Of 12 films with (001) faces, which reaches an electron affinity of 4.252 eV, within 0.200 eV? Calculations with PBEsol in VASP 6.6.1 answer this, one candidate at a time. Earlier calculations give the band gap for each candidate, as follows.

| candidate | crystal structure | film | band gap (eV) |
|---|---|---|---|
| Na2CdSnS4(001) | I-42m | 16.4 Å | 0.60 |
| NaIO4(001) | I4_1/a | 8.8 Å | 2.13 |
| ZrO2(001) | rutile | 6.5 Å | 3.95 |
| LaNbO4(001) | I4_1/a | 11.5 Å | 3.88 |
| Si(001) | diamond | 12.2 Å, H-capped | 0.98 |
| ZnP2(001) | P4_32_12 | 9.2 Å | 1.37 |
| Na2Li3I5(001) | – | 15 Å, Na at the surface | 4.05 |
| Na3SbS4(001) | I-43m | 17.8 Å | 1.93 |
| ZrTiO4(001) | C2/m | 13.0 Å | 3.08 |
| TaAlTeO3(001) | – | 10 Å, Te at the surface | 0.19 |
| LiF(001) | rock salt | 16.0 Å | 6.95 |
| NaClO3(001) | P2_1/m | 18.7 Å | 5.03 |

For films with (001) faces, earlier results link a larger band gap to a smaller electron affinity in most cases. The choice follows this rule.

1. The search starts with Na2CdSnS4(001), which gives 5.605 eV.
2. Too high. Next is a crystal with a larger band gap: Na3SbS4(001), at 1.93 eV. It gives 4.196 eV.

The result is within the tolerance. This crystal is the one sought, found after two runs.